Which of 13 crystals that contain silver has an elastic constant C12 of 64.8 GPa, within 6.0 GPa? Candidates are calculated one by one, using PET-OMat-S in UPET 0.3.1.

The formation energy of each candidate is known from earlier calculations and is listed below.

| candidate | formation energy (eV/atom) |
|---|---|
| Cd7Ag (Fm-3m) | -0.0021 |
| AgRu3 (Cu3Au type) | 0.6072 |
| Ni2AgTe4 (spinel) | -0.1579 |
| Mn2NiAgSb2 (R3m) | 0.0162 |
| CeCo3Ag2 (P6/mmm) | 0.1386 |
| TiAlAgRu (I-4m2) | -0.2828 |
| Ca2AgAuSb4 (P-4m2) | -0.5089 |
| In3NiAg (P3m1) | -0.0565 |
| Ni3Ag3Sn2 (R3m) | 0.1249 |
| TiGa2Ag (P-6m2) | -0.1995 |
| Ga3Ag2 (P-3m1) | 0.0418 |
| Ag2PtIr3 (P4mm) | 0.0709 |
| RbAgCl2 (P-3m1) | -1.2665 |

In crystals that contain silver, earlier calculations show the elastic constant C12 tending to be higher when the formation energy is higher. Candidates are chosen with this in mind.

The first calculation, for RbAgCl2, yields 20.4 GPa.

Next comes Ca2AgAuSb4, chosen for its higher formation energy of -0.5089 eV/atom because the last result was too low, and it yields 29.8 GPa.

This is below the target, so a crystal with a higher formation energy was chosen next: TiGa2Ag, whose formation energy is -0.1995 eV/atom. It gives 62.0 GPa.

This crystal meets the requirement, and no further candidates need checking.